Target: a Fermi velocity of 4.26 ×10⁵ m/s, within 0.10 ×10⁵ m/s, among 9 crystals of two elements. Calculations are revPBE in PySCF, one candidate per run. Before these runs, the structures were relaxed with r2SCAN.

The table below gives the mean atomic mass of each candidate, which I already had.

| candidate | structure | mean atomic mass (u) |
|---|---|---|
| CoO | rock salt | 37.5 |
| V2Cl | C222 | 45.8 |
| V2O | C222 | 39.3 |
| FeO | rock salt | 35.9 |
| NbPt | NiAs type | 144.0 |
| CdTe | rock salt | 120.0 |
| NbRh | NiAs type | 97.9 |
| TaSi2 | I4/mmm | 79.0 |
| V2H | C222 | 34.3 |

For crystals of two elements, earlier results suggest that when the mean atomic mass is higher, the Fermi velocity is mostly higher as well. That guides my next pick. The first candidate is CdTe, and its Fermi velocity comes out as 5.38 ×10⁵ m/s. To bring the value down I chose NbRh, whose mean atomic mass of 97.9 u is lower. Its result is 4.28 ×10⁵ m/s. This is within tolerance, so the search ends here after two runs.